The task is to find the biaxial strain in the (0001) plane at which Be (hcp) has an in-plane stress of -5.50 GPa, within 0.50 GPa. The runs use optB86b-vdW in VASP 6.6.1. The setting must be one of -1.6, -0.8, +0.8 and +1.6 %, as no other runs are possible.

Starting at +1.6 %, the result is 4.88 GPa. Known from physics: more stretching needs more tensile stress. With the current value too high, the search moves to -0.8 % and obtains -2.74 GPa. Drawing a straight line through the last two results puts the target at about -1.67 %, so -1.6 % is run next and gives -5.67 GPa. That result is close enough to the target of -5.50 GPa, and the search stops after three runs.